**Finding the strain along [100] under uniaxial stress that gives ZrO2 (P4_2/nmc) the wanted band gap**

We looked for the strain along [100] under uniaxial stress at which the band gap of ZrO2 (P4_2/nmc) comes to 4.034 eV, give or take 0.004 eV. All runs were done with revPBE in ABINIT. The crystal structures were relaxed with PBEsol before these calculations. Runs exist for -1, 0, +1 and +2 % and for no other settings.

At 0 %, the first result is 4.076 eV. This is too high. A single run can't tell us which way to move, so the next run is at +2 %, giving 3.992 eV.

The last two points, joined by a straight line, hit the target at about +1.0 %. At +1 %, the nearest setting on offer, the result is 4.035 eV. This is close enough to the target of 4.034 eV, and the search ends after three runs.